# Thickness of a film with (101) faces and the density of states near the Fermi level of FePt (P4/mmm)

For FePt (P4/mmm), the thickness of a film with (101) faces is sought that gives a density of states near the Fermi level of 0.765 states/eV per atom to within 0.010 states/eV per atom. Each setting is evaluated with PBE in SIESTA. The calculations start from structures previously relaxed with PBEsol. Runs can be carried out at 4.4, 8.7, 13.1 and 17.5 Å, and at no other settings.

For the first run, at 8.7 Å, the value obtained is 0.876 states/eV per atom.

Too high a value after one run leaves the direction open, so 13.1 Å is tried next and gives 0.770 states/eV per atom. This lies within the tolerance, and the search ends.